The question is at which strain along [001] under uniaxial stress the volume per atom of Al2SbP (P-4m2) reaches 24.387 Å³, within 0.010 Å³. I approached it with PET-OMAD-S calculations in UPET. Runs are possible at -0.75, 0, +0.75 and +1.5 % and at no other settings.

At 0 %, the calculation gives 24.431 Å³.

At this point the result is too high. It is known that stretching a crystal usually gives it more volume, so the search moves to -0.75 %. This gives 24.361 Å³.

Between -0.75 % and 0 %, two adjacent settings, the result passes the target of 24.387 Å³, but neither lies within the tolerance. The search therefore concludes without a match. The nearest result is that of -0.75 %, at 24.361 Å³, and a straight line between the two results suggests the target would be reached at approximately -0.47 %.